### Matching a wanted Debye temperature within a set of crystals of space group Cm that contain tin

We looked for a crystal with a Debye temperature of 192.4 K, within 9.0 K, among 11 crystals of space group Cm that contain tin. Each candidate was calculated in turn with SevenNet-0 in SevenNet. The table below lists the mean atomic mass of the candidates, which was known before the search began.

```
candidate   mean atomic mass (u)
Si3Ge3SnC                   54.1
SiGe8Sn                     72.8
Mg5SnO6                     28.0
Al3InSn2O8                  40.1
In2GeSnO7                   48.5
HfGeSn2O8                   51.4
In2Cd3SnO8                  58.1
Si7Ge4Sn                    50.5
Ge11Sn                      76.5
NaSn2HO5                    37.9
Si10GeSn                    39.3
```

The selection was guided by earlier results for crystals of space group Cm that contain tin, in which the Debye temperature was mostly lower where the mean atomic mass was higher.

A first calculation, for HfGeSn2O8, gave a Debye temperature of 386.6 K. As the value was above the target, Ge11Sn was calculated next, having a higher mean atomic mass, 76.5 u. It gave 161.0 K. A straight line through the last two results put the target at a mean atomic mass of about 73.0 u. Of the candidates left, SiGe8Sn came nearest, at 72.8 u, and it gave 187.8 K. It was thus the crystal that had been looked for, with a result matching the target of 192.4 K.